For 14 crystals of four elements, the question is which one reaches a Debye temperature of 134.3 K within 20.0 K. One candidate after another is calculated with SevenNet-0, using SevenNet. Known from earlier calculations, the volume per atom of the candidates is as follows.

| candidate | volume per atom (Å³) |
|---|---|
| La3Fe4Ir4B6 (Fmm2) | 13.43 |
| ZrCoRuSi2 (I-4m2) | 14.69 |
| Sm2NbVO8 (I-4) | 13.19 |
| TiNb2CN2 (P-6m2) | 10.97 |
| YAgTeO (R3m) | 20.78 |
| AlBPN (P3m1) | 11.61 |
| CsLaSn2O6 (P4/mmm) | 14.35 |
| Sr2ZrNbO6 (P4/mmm) | 14.26 |
| TiTaNbCo9 (Amm2) | 11.93 |
| NbW2CN2 (P3m1) | 10.77 |
| Nb3Mo2C2N3 (Amm2) | 10.96 |
| CsAuC2N2 (R-3) | 31.47 |
| ZrHfGe2O8 (P2) | 12.62 |
| Nb4Cr4CN3 (Amm2) | 11.36 |

For crystals of four elements, earlier results indicate that the Debye temperature is mostly lower where the volume per atom is larger. This trend guides the choice.

As a starting point, TiNb2CN2 is calculated, giving a Debye temperature of 643.9 K. Since the result exceeds the target, the next candidate is YAgTeO, with a larger volume per atom of 20.78 Å³. Its result is 126.0 K. In total two runs were needed to find the crystal that was looked for.